At which biaxial strain in the (110) plane does the density of Te (Pm-3m) come to 6.546 g/cm³, within 0.007 g/cm³? Calculations with MACE-MPA-0 in MACE are used to answer this. Calculations are available only at the following settings: -1.5, -0.75, 0, +0.75 and +1.5 %.

At 0 %, the first run yields 6.496 g/cm³. As the result to date is too low, and because stretching a crystal usually lowers its density, the search moves to -1.5 %. This gives 6.566 g/cm³. Drawing a straight line through the last two results gives about -1.07 % for the target. The run is made at -0.75 %, the nearest available setting, and yields 6.531 g/cm³. Neither -1.5 % nor -0.75 %, which are neighbouring settings, gives a result within the tolerance, although the target of 6.546 g/cm³ lies between their values. The better of the pair is -0.75 %, giving 6.531 g/cm³. Interpolating linearly, the target would be met at about -1.07 %.